Which of 8 crystals of space group P4/mmm that contain arsenic has an elastic constant C13 of 30 GPa, within 1 GPa? I calculate the elastic constant C13 with PBE in VASP 6.6.1, one candidate at a time. Earlier calculations give the formation energy of each candidate, listed in the table below.

| candidate | formation energy (eV/atom) |
|---|---|
| Mg2CdAsCl3 | −1.1233 |
| NaLaAsI | −1.2687 |
| AlGeAsSe | −0.1985 |
| Ca6AsPCl6 | −2.0307 |
| Sr2AsH | −0.8519 |
| AlSnAsSe | −0.2118 |
| Li2PbAsN | −0.0382 |
| GaAs | 0.1817 |

I choose the next candidate using a trend from earlier results: in crystals of space group P4/mmm that contain arsenic, a higher formation energy mostly comes with a higher elastic constant C13.

First I calculate Ca6AsPCl6, which gives 14 GPa. The value falls short of the target, so I move to Mg2CdAsCl3, whose formation energy of −1.1233 eV/atom is higher. The calculation gives 30 GPa. This is the crystal I was looking for, so the search ends here.